Minimum optical phonon frequency of Na3Hg (Fm-3m) as a function of pressure

The target is a minimum optical phonon frequency of 85.33 cm⁻¹ ± 2.00 cm⁻¹ for Na3Hg (Fm-3m). The required pressure is found from PBEsol runs in VASP. Calculations are available only at 0, 1.5, 3, 4.5 and 6 GPa.

The run at 0 GPa returns 63.40 cm⁻¹.

An end setting was tried first, and its result fell below the target. Settings on one side are left, so 1.5 GPa is run next, yielding 81.35 cm⁻¹.

The last step did not go far enough. The next run, at 3 GPa, gives 92.43 cm⁻¹.

Settings 1.5 GPa and 3 GPa are neighbours whose results enclose the target of 85.33 cm⁻¹. Neither is within tolerance, so no setting qualifies. The closest result, 81.35 cm⁻¹, comes from 1.5 GPa. A linear estimate places the target at about 2.0 GPa.